A crystal with a band gap of 4.35 eV, within a tolerance of 0.10 eV, is sought among 14 crystals that contain boron. Calculations are performed one crystal at a time, with LDA in SIESTA. Prior to these calculations, the structures had been relaxed using r2SCAN+rVV10.

Known values of the mean atomic mass for all candidates are given in the following table.

```
candidate,structure,mean atomic mass (u)
GaBN2,Amm2,27
InB2P3,Fmm2,38
Al3B4N7,Cm,16
InB2As3,Fmm2,60
ScBN2,Pmma,21
B2O3,R-3c,14
GaBSbN,P3m1,54
InBPN,Amm2,43
AlBPN,Amm2,21
AlBN2,Aem2,16
AlBN2,Pmma,16
AlB5P2N4,P3m1,17
Al3B3Sb2N4,P3m1,34
GaBN2,Pmma,27
```

The choice of candidates is guided by earlier results for crystals that contain boron, in which a higher mean atomic mass mostly goes with a smaller band gap. The search begins with InBPN, giving 0.00 eV. To bring the value up, the next pick had a lower mean atomic mass. It was B2O3, whose mean atomic mass was 14 u, and the result was 4.29 eV. The target of 4.35 eV is thereby met within the tolerance, and this crystal is identified as the one sought.